Selecting from crystals of space group F-43m by static permittivity

This search covers 12 crystals of space group F-43m, and the aim is a static permittivity of 7.45 within 0.40. Candidates are calculated one by one with PBEsol in VASP 6.6.1. Earlier calculations give the band gap of each candidate, as listed below.

| candidate | band gap (eV) |
|---|---|
| Si5PbN8 | 2.271 |
| MgIn4CdO8 | 1.385 |
| CsKSiF6 | 7.149 |
| NaBH4 | 6.254 |
| Si5SnN8 | 3.312 |
| Sc4ZnCdO8 | 2.983 |
| BeWO4 | 4.632 |
| CsRbLiInCl6 | 2.907 |
| SiGeO4 | 4.272 |
| Si5GeN8 | 3.415 |
| HfSnO4 | 3.825 |
| CsKB6H6 | 4.521 |

Earlier results for crystals of space group F-43m show that those with a larger band gap mostly have a lower static permittivity, and this guides the choice. Starting with Sc4ZnCdO8, the calculation gives 16.69. With the result too high, NaBH4 is chosen for its larger band gap of 6.254 eV. It yields 7.57. This crystal is the one the search was looking for, found after two runs.